## CoNiPt2 (Cmmm): adjusting biaxial strain in the (010) plane to reach a target Fermi velocity

This search concerns CoNiPt2 (Cmmm): which biaxial strain in the (010) plane gives a Fermi velocity of 2.894 ×10⁵ m/s, within 0.009 ×10⁵ m/s? Each run is a PBEsol calculation in VASP 6.6.1. The settings available for the runs are -1, 0, +1 and +2 %, and no others.

We start at 0 % and get 3.021 ×10⁵ m/s. Too high so far. To learn which way to move, we add a run at -1 %, which gives 3.062 ×10⁵ m/s. The last step made things worse, so the next setting, +2 %, lies on the other side. It gives 2.888 ×10⁵ m/s. This is close enough to 2.894 ×10⁵ m/s: 2.888 ×10⁵ m/s at +2 %, found in three runs. For exactly 2.894 ×10⁵ m/s, interpolation between the runs suggests a setting of about +1.91 %.